The task is to find, among 10 crystals that contain cadmium, one with a minimum direct gap of 2.94 eV, to within 0.10 eV. Each candidate is calculated separately with r2SCAN+D3(BJ) in VASP 6.6.1. All structures were first relaxed with PBE. Only then were the listed properties calculated, with a different method. Before the search begins, the mean atomic mass is already available for every candidate, as shown below.

```
candidate           mean atomic mass (u)
ZnCdSe2 (P-4m2)                       84
ZnIn4CdO8 (F-43m)                     55
MgZn3Cd2O6 (Cm)                       45
CdSnO3 (Pnma)                         56
CsCdBr3 (P6_3/mmc)                    97
Mg2Cd2HgTe5 (P3m1)                   111
CdHgSeS (P3m1)                       106
ZnCdGe2O6 (R3)                        42
ZnCd3O4 (P-43m)                       58
MgCdGe2O6 (R3)                        38
```

Earlier data on crystals that contain cadmium show a tendency that helps here. Those with a higher mean atomic mass mostly have a smaller minimum direct gap, and the next candidate is chosen accordingly.

First calculated is Mg2Cd2HgTe5, and the result is 0.62 eV. Since the result lies below the target, we turn to a crystal with a lower mean atomic mass. This is ZnIn4CdO8, at 55 u, and it gives 1.61 eV. Because this is too low, we try MgCdGe2O6, which has a lower mean atomic mass (38 u), and obtain 3.00 eV. The search ends with this crystal, after three runs.